**How to pick, from crystals that contain chlorine, a crystal with a chosen elastic constant C12**

Using PBE in VASP 6.6.1, we calculate the elastic constant C12 of one candidate at a time, looking among 12 crystals that contain chlorine for one that gives 19 GPa within 1 GPa.

From earlier calculations, we already know the formation energy of each candidate. They are listed here.

```
candidate  structure  formation energy (eV/atom)
Rb2HfCl6       Fm-3m                       -2.03
Cs2BrCl       P4/mmm                       -1.89
NaCaLaCl6       P312                       -2.27
Na3Ag2Cl5       R-3m                       -1.27
Li6CdCl8       Fm-3m                       -1.68
CsRbCl2O6        R3m                       -0.76
CsRbICl         P4mm                       -1.78
Li6BrClO2     P4/mmm                       -1.79
YH2Cl         P6/mmm                       -1.09
LaH2Cl        P6/mmm                       -1.10
CuCl        wurtzite                       -0.41
Na3LiCl4       P-43m                       -1.78
```

For crystals that contain chlorine, earlier results suggest that a higher formation energy usually goes with a higher elastic constant C12. This helps us decide which candidate to try.

We start with CsRbICl. The calculation gives 10 GPa. We are below the target, so we go to Na3Ag2Cl5, whose formation energy of -1.27 eV/atom is higher. This gives 24 GPa. To bring the value down toward the target, we try Li6CdCl8, with a lower formation energy of -1.68 eV/atom. The result is 20 GPa. This is within the tolerance of the target, so this crystal is the one we were looking for.